The question here is at which pressure the lattice parameter a of Nb3WO8 (Cmmm) reaches 6.946 Å, within 0.004 Å. I answered it with r2SCAN calculations in VASP. Runs are possible only at the following settings: 0, 3, 6, 9 and 12 GPa.

The first run, at 0 GPa, gives 6.989 Å. So far the result is too high. Since pressure usually shortens the lattice parameters, the next setting should be 3 GPa. The run with 3 GPa gives 6.967 Å. Following a straight line through the last two points, the target lies near 5.9 GPa. The next run is therefore at 6 GPa. It gives 6.947 Å. This is within the tolerance. The search is complete.